## Picking one of the crystals of space group I-42m that contain tin by its lattice parameter a

We look for a lattice parameter a of 5.58 Å, within 0.05 Å, among 13 crystals of space group I-42m that contain tin. The lattice parameter a is calculated with r2SCAN in VASP, one candidate at a time.

Here is the mean atomic mass of each candidate. These values are already known.

```
candidate   mean atomic mass (u)
CdCu2SnS4                     61
CdAg2SnTe4                   120
Na2SrSnS4                     48
Al2SnPbO6                     48
ZrHf2SnSe8                   100
HfSn3Se8                      97
CdCu2SnTe4                   109
Li2ZnSnS4                     41
Mg4SnPbP4                     55
Ga2CdSnAs4                    84
Si7Sn                         39
CdCu2SnSe4                    84
MnCu2SnSe4                    77
```

We can lean on earlier results for crystals of space group I-42m that contain tin. In those, crystals with a higher mean atomic mass mostly had a larger lattice parameter a. The choice follows this trend. The first candidate is Ga2CdSnAs4. Its lattice parameter a comes out as 5.88 Å. The result is too high. We move to a lower mean atomic mass and take MnCu2SnSe4 (77 u). It gives 5.76 Å. Draw a straight line through the last two results. It reaches the target near a mean atomic mass of 67 u. The closest remaining candidate is CdCu2SnS4 (61 u), and it gives 5.58 Å. It meets the target within the tolerance. We have found our crystal.